### Finding the biaxial strain in the (11-20) plane that gives TaNbC (P-3m1) a desired strain normal to the plane

This section seeks the biaxial strain in the (11-20) plane at which TaNbC (P-3m1) attains a strain normal to the plane of 1.11 %, to within 0.10 %, using optB86b-vdW as implemented in VASP 6.6.1. Calculations are available only at -1.5, -0.75, +0.75 and +1.5 %, so the answer can be given only in terms of these settings.

The search begins at -0.75 %, where the calculation yields 0.57 %. The value obtained so far is too low, and since a crystal that is stretched in a plane usually gets thinner across it, the next run was placed at -1.5 %, which gave 1.07 %. With this value inside the tolerance, the search is complete, having taken two runs in total.